Which of 12 crystals that contain gallium has an effective hole mass of 1.2 mₑ, to within 0.1 mₑ? To find out, the effective hole mass is calculated for one candidate at a time with PBEsol in the unnamed code.

Previous calculations supply the band gap of all the candidates, gathered in the table below.

```
candidate       structure  band gap (eV)
ScGa2InO6              P1           2.17
Al2Ga2SbAs2P           P2           0.41
Ga5As3P2              R3m           0.82
YSc8Ga2InN12         C2/m           0.35
Al5GaAs3P3             Cm           1.30
MgGaInTe4             I-4           1.21
Al4Ga2Sb3As3           Pm           0.39
AlGa2P3             I-4m2           1.47
NaGa2AgTe4            I-4           0.72
ScAlGa4In2Se12         P1           0.61
Al4GaN5               R3m           2.83
La2ScGaO6          P2_1/c           4.29
```

For crystals that contain gallium, past results indicate that the band gap and the effective hole mass tend to rise together. A larger band gap therefore points to a larger effective hole mass, which informs the next choice. The search opens with AlGa2P3, and the result is 0.3 mₑ. That is too low, so the next candidate should have a larger band gap: Al4GaN5, with 2.83 eV. It gives 0.7 mₑ. The last result is too low. Going to a larger band gap means La2ScGaO6, with 4.29 eV, and its result is 1.2 mₑ. With that result, the search has found its crystal, after three runs.